## Locating a target value of minimum direct gap among films that contain lead

We sought, among 9 films that contain lead, a crystal with a minimum direct gap of 1.3 eV, within 0.1 eV. The minimum direct gap was calculated for one candidate at a time with r2SCAN in VASP. The mean nearest-neighbour distance of each candidate, as known from earlier calculations, is listed in the table below.

| candidate | crystal structure | film | mean nearest-neighbour distance (Å) |
|---|---|---|---|
| Sn2Pb3S5(010) | C2/m | 5.8 Å | 2.60 |
| CdPbSe2(10-10) | P6_3mc | 7.3 Å | 2.70 |
| Pb5SeS4(100) | C2/m | 12.3 Å | 2.78 |
| PbSbAsO6(11-20) | P312 | 5.2 Å | 1.86 |
| CdPb4Te4S(11-20) | R3m | 6.6 Å | 2.85 |
| PbO2(100) | rutile | 10.0 Å | 2.14 |
| PbTe(110) | rock salt | 9.1 Å | 3.06 |
| ZnPbSeS(10-10) | P6_3mc | 3.4 Å | 2.45 |
| MgPbSeS(11-20) | P-6m2 | 7.9 Å | 2.64 |

Among films that contain lead, a larger mean nearest-neighbour distance has in earlier results mostly gone with a smaller minimum direct gap. The selection of candidates was guided accordingly.

The first calculation, for Sn2Pb3S5(010), yields a minimum direct gap of 1.9 eV. Being above the target, this result points to a larger mean nearest-neighbour distance. CdPb4Te4S(11-20), with 2.85 Å, was therefore calculated next and gives 0.6 eV. Joining the last two points by a straight line suggests a mean nearest-neighbour distance of roughly 2.72 Å. We therefore calculated CdPbSe2(10-10) (2.70 Å), the closest of those left, obtaining 1.8 eV. A linear estimate from the two most recent results places the target near a mean nearest-neighbour distance of 2.76 Å. The nearest remaining candidate is Pb5SeS4(100), with 2.78 Å, which yields 1.3 eV. This is the crystal sought, identified after four runs.